Calculations with GPAW 26.7.0 at the HSE06@PBE level are used to find the biaxial strain in the (0001) plane at which TlPt2S3 (P-3m1) has a band gap of 1.74 eV ± 0.01 eV. Input structures: relaxed with PBE. The permitted settings are -1.5, -0.75, 0, +0.75 and +1.5 %. No other values can be requested.

The search starts at 0 %, which gives 1.70 eV. Too low. To find the direction, the next run is made at +0.75 %, giving 1.64 eV.

Fitting a straight line to the last two results puts the target near -0.50 %. The run at -0.75 %, the closest available setting, gives 1.75 eV. This is within the tolerance, and the search ends.